At which number of layers does the band gap of HfSeS (P3m1) come to 0.54 eV, within 0.01 eV? We answer this with LDA calculations in VASP 6.6.1. Calculations are available only at 1, 2, 3 and 5 layers.

We begin at 3 layers, which gives 0.38 eV.

With the value too low and only one point available, the direction is unclear. A second run at 2 layers gives 0.43 eV.

The change went the right way but fell short. Continuing to 1 layer gives 0.54 eV.

The target of 0.54 eV is thus met within the tolerance, and the search stops here.